ZnCd (WC type): finding the thickness of a film with (11-20) faces that gives the wanted density of states near the Fermi level

We want the density of states near the Fermi level of ZnCd (WC type) to be 0.453 states/eV per atom, give or take 0.001 states/eV per atom. The setting we change is the thickness of a film with (11-20) faces. Each run is a PBE calculation in Quantum ESPRESSO 7.5. The calculations can be done at 5.8, 7.3, 8.7 and 10.2 Å. No other settings are available.

The first try is at 10.2 Å, and it gives 0.325 states/eV per atom. Since the first setting was at the end of the list and gave a value that is too low, the remaining settings all lie on one side. We take 7.3 Å. The result is 0.450 states/eV per atom.

The last step helped but did not reach the target. We go further, to 5.8 Å. It gives 0.453 states/eV per atom. This is close enough to the target of 0.453 states/eV per atom, and we stop after three runs.